Which of 12 crystals of four elements has a volume per atom of 22.64 Å³, within 0.70 Å³, is determined by calculating the volume per atom of one candidate at a time with PBEsol in VASP 6.6.1.

Known values of the mean atomic mass are available for all candidates and are given in the following table.

```
candidate           mean atomic mass (u)
Zn4TeSe2S (Amm2)                    72.4
MgAg2SiTe4 (I-4)                    97.3
Ta4CrW3N8 (P3m1)                    90.0
YAlGa2N4 (I-4)                      38.9
Hg2Pb6Se5S3 (Pm)                   133.5
HfCrCN (P4/mmm)                     64.1
BaAl2RuO6 (P2_1/m)                  38.8
ZrHfTi4N6 (Pm)                      45.4
SrZr2PbO6 (P4/mmm)                  57.3
ZrTiPd2Sn2 (P-4m2)                  98.2
SiGeSn2O8 (C2)                      38.8
Ag5BiS4Cl2 (Amm2)                   79.0
```

The selection relies on a trend seen in earlier results for crystals of four elements: a higher mean atomic mass mostly accompanies a larger volume per atom.

Starting with BaAl2RuO6, the calculated volume per atom is 14.23 Å³. Since the value falls short of the target, the search moves to a higher mean atomic mass and takes Zn4TeSe2S (72.4 u). Its result is 22.94 Å³. The value is within the tolerance of the target, so this is the crystal that was looked for, and two runs were needed.